The question is which biaxial strain in the (10-10) plane gives TaVN2 (P-6m2) an in-plane stress of -10.96 GPa, allowing a deviation of 2.00 GPa. I answer it with SIESTA, at the PBE level. I can only run calculations at the following settings: -2.4, -1.2, +1.2 and +2.4 %.

Beginning with +2.4 %, I get 17.00 GPa. So far the result is too high. It is known that more stretching needs more tensile stress. This points me to +1.2 %, and that run gives 8.84 GPa. A linear estimate from the last two runs puts the target near -1.7 %. I run at -1.2 %, the closest available setting, and get -9.71 GPa. This is within the tolerance, so I stop here.